Goal: find the biaxial strain in the (001) plane at which the band gap of YInSiGeO7 (P1) is 4.801 eV, give or take 0.020 eV. The calculations are done with HSE06@PBE in GPAW. The structures used here come from an earlier relaxation with PBE. Only a fixed set of settings is available for runs, namely -1, 0, +1 and +2 %.

The first run, at +2 %, gives 4.666 eV.

With the first run at one end of the range and its value too low, the remaining choices all lie on one side. Running 0 % gives 4.829 eV.

The target lies between the results at 0 % and +2 %, so we try +1 %, which lies between them. It gives 4.754 eV.

Between the neighbouring settings 0 % and +1 %, the result passes 4.801 eV, but neither run is close enough to count. The best we have is 0 %, with 4.829 eV. If the result changed linearly between the two, the target would be reached at about +0.4 %.